# The elastic constant C11 as a criterion for choosing among crystals of three elements

Which of 10 crystals of three elements has an elastic constant C11 of 413.8 GPa, within 20.0 GPa? The elastic constant C11 is calculated for one candidate at a time with PET-MAD-S 1.6 in UPET.

The table below lists the volume per atom of each candidate, as known from earlier calculations.

<table>
<tr><th>candidate</th><th>structure</th><th>volume per atom (Å³)</th></tr>
<tr><td>ScRuB</td><td>P-62m</td><td>12.97</td></tr>
<tr><td>AgAu2Pt</td><td>F-43m</td><td>17.17</td></tr>
<tr><td>HfTa3C4</td><td>Pm-3m</td><td>11.37</td></tr>
<tr><td>BeHgS2</td><td>P-4m2</td><td>19.51</td></tr>
<tr><td>LiIn2Bi</td><td>Heusler</td><td>26.63</td></tr>
<tr><td>Sc4GaN5</td><td>R-3m</td><td>10.87</td></tr>
<tr><td>Cs3RbCl4</td><td>Im-3m</td><td>34.48</td></tr>
<tr><td>Bi2SO2</td><td>I4/mmm</td><td>17.69</td></tr>
<tr><td>NaMoS3</td><td>cubic perovskite</td><td>21.33</td></tr>
<tr><td>TaRuGe</td><td>P-6m2</td><td>15.26</td></tr>
</table>

Among crystals of three elements, a larger volume per atom has in earlier results mostly gone together with a lower elastic constant C11. The search draws on this tendency.

The search starts with ScRuB. The result is 285.4 GPa. The next candidate, Sc4GaN5, has a smaller volume per atom of 10.87 Å³, since the last result was too low. It gives 427.5 GPa. This value is close enough to the target of 413.8 GPa. The search among the crystals ends here.